Goal: find the thickness of a film with (11-20) faces at which the electron affinity of ZnS (P6_3mc) equals 3.56 eV to within 0.02 eV. Method: PBE calculations in VASP. Only the following settings can be used in a run: 3.8, 5.8, 7.7 and 9.6 Å.

Run 1 is at 3.8 Å and gives 3.21 eV. The result of the first run, made at the edge of the range of settings, was below the target. This leaves settings on one side only. Of these, 7.7 Å is run next, with the result 3.61 eV. We know the target lies between the results for 3.8 Å and 7.7 Å, so we run at 5.8 Å in between. It gives 3.55 eV. The value is close enough to the target of 3.56 eV, so no further run is needed.

For reference, the runs described so far are given below in the order of calculation.

| thickness (Å) | electron affinity (eV) |
|---|---|
| 3.8 | 3.21 |
| 7.7 | 3.61 |
| 5.8 | 3.55 |